The task is to find the biaxial strain in the (001) plane at which MnNi (CsCl type) has a mean nearest-neighbour distance of 2.526 Å, to within 0.001 Å. I use PET-OMat-S in UPET 0.3.1 for the runs. Calculations can be run at -2, -1, 0, +1 and +2 %, but not at values in between or beyond these.

My first run is at 0 % and gives 2.522 Å. So far the result has been too low. Stretching a crystal usually moves its atoms apart, which is why I chose +2 % for the next run. The result was 2.533 Å. A linear estimate from the last two runs puts the target near +0.7 %, so I run at +1 %, the closest setting available. It gives 2.526 Å. This result is close enough to the target of 2.526 Å, and I end the search after three runs.